### Finding a crystal with a chosen density of states near the Fermi level among crystals that contain tin

Which of these 12 crystals that contain tin has a density of states near the Fermi level of 0.446 states/eV per atom, within 0.020 states/eV per atom? I calculate the density of states near the Fermi level one candidate at a time, with LDA in CP2K.

The mean nearest-neighbour distance of every candidate is already known from earlier calculations. I list them here.

```
candidate    structure  mean nearest-neighbour distance (Å)
ZnSnN2           P-6m2                               1.9582
In2CdSnO6        P-6m2                               2.0597
GeSn2C           P-4m2                               2.3179
GeSn2C            P3m1                               2.2846
LaNi2Sn2        I4/mmm                               2.6503
Cd4SnTe2S3        I4mm                               2.6921
Si3GeSn2C4         R3m                               1.9720
SiSn         CsCl type                               2.9682
GeSn5C4           P3m1                               2.1928
Sn3P2            Pn-3m                               2.7949
Si2Ge2SnC         P3m1                               2.2041
NiCu2Ag3Sn2       Pmm2                               2.6799
```

I rely on a trend seen in earlier results for crystals that contain tin: a larger mean nearest-neighbour distance usually means a higher density of states near the Fermi level.

1. Starting with GeSn2C (P3m1): 0.161 states/eV per atom.
2. Below target. The next choice is Cd4SnTe2S3, with a larger mean nearest-neighbour distance of 2.6921 Å, giving 0.213 states/eV per atom.
3. Too low a result was obtained, and the next candidate, SiSn, was picked for its larger mean nearest-neighbour distance of 2.9682 Å. Its result is 0.522 states/eV per atom.
4. A linear estimate gives a mean nearest-neighbour distance of about 2.9003 Å. Among the remaining candidates, Sn3P2 is closest with 2.7949 Å. It gives 0.349 states/eV per atom.

I made four runs in total and found nothing. Judging by those results and the search rule, the wanted mean nearest-neighbour distance lies between 2.7949 Å and 2.9682 Å. I have no untried candidate there. The closest I got was 0.522 states/eV per atom, for SiSn.